Adjustment of biaxial strain in the (001) plane to reach the required density of states near the Fermi level of RuO2 (rutile)

Calculations with r2SCAN in VASP were run to find the biaxial strain in the (001) plane that brought the density of states near the Fermi level of RuO2 (rutile) to 0.518 states/eV per atom within 0.007 states/eV per atom. The calculations could be set up at -2.4, -1.2, 0, +1.2 and +2.4 % and at no other settings.

Run one was done at 0 % and gave 0.481 states/eV per atom. The result fell short of the target, and a single run did not show which way to go. A second run at −1.2 % gave 0.456 states/eV per atom. The last step went the wrong way, so the next run was at +1.2 %, on the other side. It gave 0.515 states/eV per atom. This was within the tolerance, and the search ended after three runs.